Screening crystals of space group R3m that contain germanium for a chosen minimum optical phonon frequency

I looked among 11 crystals of space group R3m that contain germanium for a minimum optical phonon frequency of 44 cm⁻¹, within 2 cm⁻¹. The minimum optical phonon frequency was calculated for one candidate after another, with GFN1-xTB in tblite 0.8.0. The mean atomic mass of each candidate is already known and is listed below.

| candidate | mean atomic mass (u) |
|---|---|
| HfSi4GeN8 | 33.97 |
| Si3GeSn | 55.12 |
| Si2Ge5Sn3 | 77.54 |
| Si3Ge7 | 59.27 |
| Ge5Sn4Pb | 104.52 |
| Ge5Sn2C | 76.57 |
| SiGeSn3 | 91.37 |
| Si9GeSn6 | 64.85 |
| Si3Ge | 39.22 |
| Ge3C | 57.48 |
| Si4Ge2SnC3 | 41.23 |

For crystals of space group R3m that contain germanium, earlier results indicate that a higher mean atomic mass mostly goes with a smaller value of minimum optical phonon frequency, and I chose the candidates with this in mind.

My first calculation was for Si3GeSn. The result is 32 cm⁻¹. That is too low, so I turned next to a crystal with a lower mean atomic mass: Si4Ge2SnC3, whose mean atomic mass is 41.23 u. It gives 43 cm⁻¹. I therefore take this crystal as the answer to the search, after two runs in total.